Which of 10 crystals that contain bromine reaches a maximum zone-centre phonon frequency without LO shift of 194 cm⁻¹ within 10 cm⁻¹? I address this with MACE-MPA-0 calculations in MACE, one candidate after another. Earlier calculations give the volume per atom for each candidate, as summarised below.

```
candidate	structure	volume per atom (Å³)
Bi4PBrO4	C2/m	20.5
Na2IBrO6	Cm	22.3
K3BrCl2	P-6m2	34.6
CsBaBr3	Pnma	43.8
Cr2Br5	C2/c	27.9
Ta4BrN	P4mm	16.8
Cs2Tl2Br3Cl3	Fmm2	39.5
CsScPBr	R3m	30.9
K2ReBr3Cl3	R3m	31.6
Cu3IBr2	P-3m1	21.2
```

I guide the selection by a trend seen in earlier results for crystals that contain bromine: a larger volume per atom mostly comes with a lower maximum zone-centre phonon frequency without LO shift.

The first candidate is Cr2Br5, for which I obtain 238 cm⁻¹. With the result above the target, I move to CsScPBr, whose volume per atom of 30.9 Å³ is larger. The calculation gives 265 cm⁻¹. Contrary to the rule of thumb, CsScPBr lies further from the target, which shows that the volume per atom alone does not decide the outcome. Since the value is too high, the next candidate should have a larger volume per atom. I take K3BrCl2 (34.6 Å³), which yields 189 cm⁻¹. This crystal matches the target of 194 cm⁻¹ within the tolerance, so it is the one I was looking for. The search took three runs.